### Biaxial strain in the (100) plane required for a given mean nearest-neighbour distance of CaZrPd4P4 (C2/m)

At which biaxial strain in the (100) plane does the mean nearest-neighbour distance of CaZrPd4P4 (C2/m) equal 2.4523 Å, within 0.0005 Å? PBE calculations in VASP are used to answer this. Runs are available at -1, -0.5, 0, +0.5 and +1 % and at no intermediate or further settings.

Starting at 0 %, the calculated value is 2.4489 Å.

So far the result is too low. From physics, stretching a crystal usually moves its atoms apart. Accordingly, +0.5 % was run next, and it gave 2.4514 Å.

Since the value moved toward the target but did not reach it, the next run is at +1 %, further in the same direction. It gives 2.4537 Å.

Neither +0.5 % nor +1 % gives a result within the tolerance, although 2.4523 Å lies between the two, and no setting lies between them. Of the two, +0.5 % is closer, with 2.4514 Å. A linear estimate puts the target at about +0.70 %.